Control of mean nearest-neighbour distance in W3MoS8 (P-6m2) by biaxial strain in the (0001) plane

The aim is to find the biaxial strain in the (0001) plane that brings the mean nearest-neighbour distance of W3MoS8 (P-6m2) to 2.411 Å with a tolerance of 0.001 Å. Calculations are carried out at the CHGNet 0.3.0+D3(BJ) level in the chgnet package. No settings other than 0, +0.75, +1.5 and +2.25 % were included in the calculations.

The search begins at +1.5 %, where the value is 2.418 Å. The result to date is too high. It is established that stretching a crystal usually moves its atoms apart, so the search continues with +0.75 %, for which a value of 2.414 Å is obtained. The last two runs, joined by a straight line, indicate a setting of about +0.19 %. The nearest available choice is 0 %, returning 2.411 Å. Agreement with 2.411 Å is thus achieved within the tolerance, concluding the search after three runs.